Goal for HfSnCl8 (P2): find the strain along [100] under uniaxial stress that gives a mean nearest-neighbour distance of 2.373 Å, to within 0.001 Å. Runs are done in UPET at the PET-MAD-S 1.6+D3(BJ) level. Runs can be done only at -4.5, -3, -1.5 and 0 %.

The first setting tried is 0 %, which gives 2.382 Å.

Stretching a crystal usually moves its atoms apart. With the value too high, that points to -3 % as the next setting. Result: 2.373 Å.

That is within the tolerance of the target, so the search stops here.